The task is to find, among 15 crystals of space group C2/m, one with a maximum zone-centre phonon frequency without LO shift of 605.2 cm⁻¹, to within 30.0 cm⁻¹. Each candidate needs its own PET-OMAD-S calculation in UPET 0.3.1.

Earlier calculations give the bulk modulus for every candidate. We collect these values in the following table.

| candidate | bulk modulus (GPa) |
|---|---|
| Ge4Te2SeS | 58.90 |
| Sn4Te2SeS | 48.57 |
| Zr5HfN6 | 245.40 |
| Pt4SiGe | 203.31 |
| Na6ZnGe2 | 19.12 |
| Ca6AlAu | 23.28 |
| NbP2 | 145.79 |
| Ba2Nb2O7 | 51.39 |
| MgPbC2N4 | 71.28 |
| HfMoN2 | 280.89 |
| Zr5CN4 | 233.23 |
| Zr2Hf5C7 | 223.98 |
| Ti4Ta3VC8 | 265.88 |
| Hf2Ta5N7 | 289.83 |
| Al5Ga2 | 73.77 |

We pick candidates with a simple rule that holds for crystals of space group C2/m: a higher bulk modulus usually comes with a higher maximum zone-centre phonon frequency without LO shift. For Sn4Te2SeS, the first candidate, you obtain 155.2 cm⁻¹. To raise the value, you take NbP2, with a higher bulk modulus (145.79 GPa), and obtain 396.3 cm⁻¹. A straight line through the two latest results reaches the target at a bulk modulus of about 230.03 GPa. The best match left is Zr5CN4 (233.23 GPa), and it yields 595.9 cm⁻¹. The value is close enough to 605.2 cm⁻¹, so this crystal is the answer.